The search for a given density among crystals that contain germanium

The aim is to identify which of 13 crystals that contain germanium has a density of 4.65 g/cm³, to within 0.10 g/cm³. The density is calculated with vdW-DF-C09 in SIESTA 5.4.2, one candidate at a time.

Each candidate is listed below together with its mean atomic mass, which is already known.

| candidate | structure | mean atomic mass (u) |
|---|---|---|
| GeSiC2 | P-6m2 | 31 |
| Ge2N2O | Cmc2_1 | 38 |
| Zr2GeO6 | C222 | 39 |
| ZnCu2GeS4 | I-42m | 49 |
| SiGePb | C2 | 103 |
| GeSnO2 | Imma | 56 |
| GaGe2SbS5 | P3m1 | 55 |
| SiGe4SnN8 | R3m | 39 |
| GeSe2 | CdI2 type | 77 |
| Ca3GeN | Pm-3m | 41 |
| ZrGeO4 | I-4m2 | 38 |
| BaZrAl4Ge4 | P2/m | 63 |
| Ti2GeO6 | C222 | 29 |

Among crystals that contain germanium, a higher mean atomic mass has generally been found to accompany a higher density in earlier results. The selection of candidates is guided accordingly. Starting with BaZrAl4Ge4, the calculated density is 4.81 g/cm³. The result is above the target, which points to a crystal with a lower mean atomic mass. For GeSnO2, with a mean atomic mass of 56 u, the value obtained is 5.80 g/cm³. With GeSnO2, the result diverged from the target in spite of the rule of thumb, which suggests that more than the mean atomic mass is involved. To lower the result, a candidate with a lower mean atomic mass is selected, namely Ge2N2O (38 u). It yields 4.62 g/cm³. As this value is within the tolerance of the target, the search is concluded, and this crystal is the one sought.